# Searching crystals that contain zirconium for a chosen formation energy

Which of 11 crystals that contain zirconium has a formation energy of -1.001 eV/atom, within 0.100 eV/atom? The formation energy is calculated for one candidate at a time with SevenNet-l3i5 in SevenNet.

For every candidate, the mean atomic mass is already known. It is listed in the table below.

```
candidate       structure  mean atomic mass (u)
Zr4CN                Cmmm                  65.2
BaSrZr2O6           I-42m                  50.3
Zr4CuHg            P4/mmm                 104.8
Zr2HfSiO8            Cmmm                  43.1
ZrGeO4            P-42_1m                  38.0
ZrAlWC               P3m1                  78.5
ZrTi3Se8            P-4m2                  72.2
Zr2HfTaMo2           Imm2                 122.3
Zr2SnPb3O9           Amm2                  71.1
ZrGe2SnO6            Amm2                  45.1
Ba2SrZr2Nb2O12       R-3m                  48.6
```

For crystals that contain zirconium, earlier results give a useful rule: when the mean atomic mass is higher, the formation energy is mostly higher too. The choice below follows this rule.

1. The first candidate is Zr2HfTaMo2. Its formation energy comes out as 0.103 eV/atom.
2. The result is above the target. The next choice is a crystal with a lower mean atomic mass: Zr4CuHg, at 104.8 u. It gives -0.133 eV/atom.
3. Linear estimate from the last two results: mean atomic mass about 40.4 u. The nearest remaining candidate, ZrGeO4 at 38.0 u, gives -2.367 eV/atom.
4. Linear estimate: a mean atomic mass of about 78.8 u. Nearest candidate left: ZrAlWC, with 78.5 u. Result: -0.330 eV/atom.
5. From the last two results, a straight line points to a mean atomic mass near 65.2 u. Zr4CN is nearest among those left, with 65.2 u, and gives -0.911 eV/atom.

No further crystals need to be checked, because this result is within the tolerance. This crystal is the one that was looked for.